We look for the strain along [001] under uniaxial stress that gives HfO2 (P4_2/nmc) an electronic permittivity of 5.044, to within 0.004, using PBEsol in Quantum ESPRESSO. We can run the calculations only at -1.5, 0, +1.5 and +3 %.

At 0 % the calculation returns 5.017. That is too low, and one run does not show which way to go. A second run at -1.5 % gives 5.046. This meets the target of 5.044, so no further runs are needed. Interpolation between the runs gives about -1.40 % for exactly 5.044.